## Which of the crystals of space group R3m has the wanted effective electron mass

This entry looks for an effective electron mass of 0.51 mₑ, to within 0.04 mₑ, among 12 crystals of space group R3m, calculating one candidate at a time with LDA in Quantum ESPRESSO.

Known minimum direct gaps of the candidates, taken from earlier calculations:

```
candidate    minimum direct gap (eV)
CdPbTe2                          1.3
Al3GaAsP3                        1.6
GaBSbAs                          0.8
Cs2Tl2Br3F3                      1.9
Al2Ga2In3P7                      0.9
CaHfO2F2                         5.6
HfSi4GeN8                        1.5
Al4SbAs2P                        0.7
TiSi4C5                          1.5
Cs2In2Br3F3                      2.8
MgCdTe2                          1.2
Al2SbAs                          0.5
```

Earlier results for crystals of space group R3m show that those with a larger minimum direct gap mostly have a larger effective electron mass. This guides the choice among the candidates.

A first calculation on HfSi4GeN8 returns 0.36 mₑ. The result lies below the target, so the search moves to a larger minimum direct gap. Al3GaAsP3, at 1.6 eV, gives 0.34 mₑ. Al3GaAsP3 moves the value away from the target, contrary to the rule of thumb. The minimum direct gap alone does not decide the outcome, so the search continues. With the value too low, Cs2Tl2Br3F3 comes next for its larger minimum direct gap of 1.9 eV, and it gives 0.49 mₑ. That matches the target within tolerance, and the search ends with this crystal.